The biaxial strain in the (001) plane required for a chosen density in AlWMo2N4 (Cm)

In this exercise, the biaxial strain in the (001) plane is varied until the density of AlWMo2N4 (Cm) equals 7.37 g/cm³ within 0.01 g/cm³. The values are calculated with PBE using the unnamed plane-wave code. Calculations are available only at the following settings: 0, +0.75, +1.5 and +2.25 %.

A first calculation at 0 % gives a value of 7.60 g/cm³.

We know from physics that stretching a crystal usually lowers its density. With the present value too high, the appropriate next setting is +0.75 %, and the calculation there gives 7.53 g/cm³.

A straight line through the last two runs reaches the target at about +2.46 %. The nearest available setting is +2.25 %, which gives 7.38 g/cm³.

This agrees with the target within the tolerance, and the search concludes.